## Candidate sheets that contain iodine for a prescribed band gap

We seek a crystal with a band gap of 2.729 eV, within 0.100 eV, among 12 sheets that contain iodine. Each candidate is calculated in turn with PBE, using Quantum ESPRESSO.

The mean nearest-neighbour distance of every candidate is known from earlier calculations. The following table collects these values.

| candidate | mean nearest-neighbour distance (Å) |
|---|---|
| ZnAlGaP2I2 | 2.41 |
| LiAlI4 | 2.79 |
| Bi2I3Br2Cl | 2.92 |
| BiSbI5Br | 2.99 |
| TaInPI | 2.63 |
| MgI2 | 2.95 |
| Cr2ICl5 | 2.40 |
| FeI2 | 2.83 |
| Tl2Pt4Bi3I3 | 2.78 |
| WPI | 2.57 |
| BiI3 | 3.12 |
| BiSbI2Br4 | 2.91 |

Earlier results for sheets that contain iodine show that a larger mean nearest-neighbour distance mostly goes with a larger band gap. This trend guides the choice of candidates.

1. The first candidate is BiSbI2Br4. Its band gap comes out as 2.437 eV.
2. Too low a value calls for a larger mean nearest-neighbour distance. The candidate MgI2, with 2.95 Å, is calculated next and gives 3.650 eV.
3. Since the result is too high, a candidate with a smaller mean nearest-neighbour distance is chosen. Bi2I3Br2Cl has a mean nearest-neighbour distance of 2.92 Å and gives 2.716 eV.

This crystal is therefore the one sought, and the search ends.